Determining the biaxial strain in the (001) plane needed for a given volume per atom of HgSe (zinc blende)

We wish to determine the biaxial strain in the (001) plane that brings the volume per atom of HgSe (zinc blende) to 29.78 Å³, to within 0.01 Å³. The calculations are made in VASP 6.6.1 with r2SCAN. The available settings are limited to -0.75, 0, +0.75 and +1.5 %, and the answer must be sought among these.

The first run, at 0 %, gives 29.69 Å³. The current value is too low. From physics we expect the following: stretching a crystal usually gives it more volume. Following this, we continue with +1.5 % and obtain 29.87 Å³. The last two runs define a straight line, which crosses the target at approximately +0.75 %. At the nearest available setting, +0.75 %, we obtain 29.78 Å³. The value agrees with the target of 29.78 Å³ within the tolerance, which concludes the search after three runs.